Calculations with LDA in CP2K were used to establish at which biaxial strain in the (001) plane the in-plane stress of V2O5 (P2_1/m) comes to −3.9 GPa, with a tolerance of 0.7 GPa. Runs can be carried out at -2.4, -1.2, +1.2 and +2.4 % and at no other settings.

Starting at +1.2 % gave 3.5 GPa. As the result is too high and more stretching needs more tensile stress, the search was moved accordingly. With −1.2 %, −3.8 GPa was obtained. The required value of −3.9 GPa is reproduced within the tolerance. No further settings were tried.